The band gap of WMo3S8 (single layer) is to be brought to 1.82 eV, within 0.04 eV, by a suitable choice of biaxial strain in its plane. The calculations use GLLB-SC in GPAW 26.7.0. Structural relaxation had been done earlier, with PBE. The choice is limited to 0, +0.8, +1.6 and +3.2 %, since these are the only settings at which runs can be made.

At 0 %, the first run yields 2.29 eV. The first run used a setting at one end of the available range, and its result was too high. Only settings on one side of it remain, so the next run uses +1.6 %, which gives 1.84 eV. The result lies within the tolerance, and the search stops here.